Calculations with PBEsol in the unnamed code, made for one candidate at a time, are used to identify which of 8 crystals of space group P-4m2 has a maximum atomic spin moment of 3.7 μB, within 0.3 μB.

Each candidate's volume per atom, from earlier calculations, appears in the table below.

```
candidate,volume per atom (Å³)
Gd2I2NCl,25.82
V3C2F,9.95
Gd2MnCoPb2,22.63
Gd2O3,15.89
RbAlCuN2,16.52
MnCdTe2,32.10
Fe3Co2Pt3,12.71
FeNi3Pd3Pt,12.81
```

Previous results show a trend within crystals of space group P-4m2: a larger volume per atom mostly goes with a larger maximum atomic spin moment. The search uses this to choose.

1. As a starting point, Gd2MnCoPb2 is calculated, giving a maximum atomic spin moment of 7.0 μB.
2. Too high a result leads to FeNi3Pd3Pt, a candidate with a smaller volume per atom (12.81 Å³). The calculation gives 3.0 μB.
3. According to a linear estimate from the last two results, the target corresponds to a volume per atom of about 14.53 Å³. The nearest remaining candidate is Gd2O3, at 15.89 Å³, which yields 6.8 μB.

The search ended without a match. Based on the results gathered and the rule that guided the search, the wanted crystal was expected to have a volume per atom between 12.81 Å³ and 15.89 Å³, yet none of the untried candidates fell within that range. The closest result was that of FeNi3Pd3Pt, at 3.0 μB.